## Finding a crystal with a chosen maximum zone-centre phonon frequency without LO shift among crystals that contain calcium

Which of 9 crystals that contain calcium has a maximum zone-centre phonon frequency without LO shift of 221.3 cm⁻¹, within 8.0 cm⁻¹? To answer this, the maximum zone-centre phonon frequency without LO shift is calculated for one candidate at a time with PBE+D4 in CP2K 2026.2.

Earlier calculations provide the volume per atom of every candidate, as listed in the following table.

```
candidate,structure,volume per atom (Å³)
CaCdI4,P2/m,37.48
CaCuSeO,Pmmm,18.44
SrCaSbI,P4/mmm,34.96
CaCuTeO,Pmmm,22.51
CaAg2H2Cl2,P4/mmm,20.69
CaCdBr4,P2/m,30.49
Ca4Sb2O,I4/mmm,25.46
CaAl2,cubic Laves,20.87
CaCdCl4,P2/m,26.13
```

In earlier results for crystals that contain calcium, a lower maximum zone-centre phonon frequency without LO shift was mostly found where the volume per atom was larger. This relation, limited to crystals that contain calcium, is used to select candidates.

The first calculation, for CaCuTeO, yields 382.9 cm⁻¹. The value is too high. A crystal with a larger volume per atom is taken next, Ca4Sb2O (25.46 Å³), and gives 337.9 cm⁻¹. A straight line through the last two results puts the target at a volume per atom of about 33.10 Å³. Of the candidates left, SrCaSbI comes closest (34.96 Å³), and it gives 169.5 cm⁻¹. The last two results, taken on a straight line, point to a volume per atom of about 32.04 Å³. Of those still untried, CaCdBr4 (30.49 Å³) lies closest, and it gives 226.3 cm⁻¹. Being within the tolerance, this crystal satisfies the search, and no further candidates are examined.